Choosing among crystals of three elements to match a set band gap

Which of 12 crystals of three elements has a band gap of 3.18 eV, to within 0.20 eV? Calculations with mBJ in VASP 6.6.1, one candidate at a time, answer this. The crystal structures were relaxed beforehand with PBE.

The mean atomic mass of all candidates is already available, as shown in the following table.

```
candidate	structure	mean atomic mass (u)
Ga3In2N5	R3m	51
ScAlO3	R32	24
Ga3SbAs2	P3m1	80
AlSbO4	P3_121	35
KNbO3	R3m	36
Si6GeSn	Amm2	45
ZnGeO3	R-3	37
GaFe3O6	R3	33
Zn2TeS	P-4m2	73
Ag3SbSe3	R3c	97
ZrHf3O8	P-4m2	63
In2PO5	P-1	43
```

Earlier results for crystals of three elements show that those with a higher mean atomic mass mostly have a smaller band gap, which guides the choice. The first candidate is ZnGeO3, and its band gap comes out as 4.12 eV. Too high, then, so we look for a higher mean atomic mass and pick Ga3In2N5 (51 u). The result is 1.26 eV. The linear estimate from the last two results is a mean atomic mass of about 42 u. The closest remaining candidate is In2PO5, at 43 u, which gives 3.24 eV. This is the crystal in question, found after three runs.